# Selecting among crystals that contain tin by band gap

The aim is to find which of 9 crystals that contain tin has a band gap of 4.91 eV, to within 0.20 eV. The band gap is calculated with HSEsol in VASP, one candidate at a time. All crystal structures were relaxed beforehand with PBEsol. Each candidate is listed below together with its mean atomic mass, which is already known.

| candidate | structure | mean atomic mass (u) |
|---|---|---|
| Si3Sn | P3m1 | 50.74 |
| Co3GeSnS2 | R-3m | 61.75 |
| WSnO5 | Pmc2_1 | 54.65 |
| Li2WSnTe6 | R3 | 108.20 |
| Ba2CeSnO6 | P4/mmm | 62.95 |
| Si2Sn | I4_1/amd | 58.29 |
| SnSiO4 | F-43m | 35.13 |
| Sr2ZrSnO6 | Amm2 | 48.12 |
| HfSn3O8 | I-42m | 55.22 |

The choice is guided by earlier results for crystals that contain tin: within that group, those with a higher mean atomic mass mostly show a smaller band gap.

The first candidate is Sr2ZrSnO6, with a band gap of 4.28 eV. Since the result falls short of the target, SnSiO4 is chosen next for its lower mean atomic mass of 35.13 u. Its value is 4.85 eV. The crystal sought has therefore been found, after two runs.